At which biaxial strain in the (001) plane does BaSrHf2O6 (P4/mmm) reach a volume per atom of 14.9 Å³, within 0.1 Å³? We determine this by MACE-MPA-0 calculations with MACE. No settings other than -0.8, 0, +0.8 and +1.6 % can be used for a run.

We start at 0 % and obtain 14.5 Å³.

Known from physics: stretching a crystal usually gives it more volume. With the current value too low, the search moves to +1.6 % and obtains 14.9 Å³. The target is reached within the tolerance after two runs, and the search is complete.